At which share of Cd replaced by Ga does the lattice parameter a of CdTe (wurtzite) come to 4.6009 Å, within 0.0010 Å? This is answered with calculations using PBEsol in VASP 6.6.1. The choice is limited to 0, 5.56, 12.5 and 25 %, because runs were possible only at these settings.

The first run, at 25 %, gives 4.6415 Å.
With the first run at the limit of the range and its value too high, only the settings on the far side were left to try. 5.56 % came next and gave 4.5975 Å.
The runs at 5.56 % and 25 % enclose the target, so we continue at 12.5 % in between. This gives 4.6003 Å.
This meets the target within the tolerance, which ended the search.